At which pressure does the lattice parameter a of CdRh2Sn (Heusler) come to 6.295 Å, within a tolerance of 0.005 Å? Calculations with PBEsol, carried out in VASP, are used to answer this. Runs were possible at 0, 2.5, 5 and 7.5 GPa only, and the discussion below is confined to these settings.

At 0 GPa, the initial calculation yields a value of 6.364 Å.

At 2.5 GPa, the calculation gives 6.335 Å. This setting was selected because the preceding value was too high and because pressure usually shortens the lattice parameters.

Linear estimation from the two latest runs suggests a setting of about 5.9 GPa. The nearest available choice, 5 GPa, is calculated next and yields 6.309 Å.

From the last two runs, a linear estimate gives about 6.3 GPa. Of the available settings, 7.5 GPa lies closest, and it yields 6.284 Å.

It follows that none of the available settings satisfies the criterion. The target of 6.295 Å lies between the values obtained at 5 GPa and 7.5 GPa, two neighbouring settings, but each deviates by more than the tolerance. The smaller deviation belongs to 7.5 GPa, at 6.284 Å. By linear interpolation, the target would be reached at approximately 6.4 GPa.

For reference, the following table lists every run in the sequence in which it was performed.

\begin{tabular}{lr}
\hline
pressure (GPa) & a (Å) \\
\hline
0 & 6.364 \\
2.5 & 6.335 \\
5 & 6.309 \\
7.5 & 6.284 \\
\hline
\end{tabular}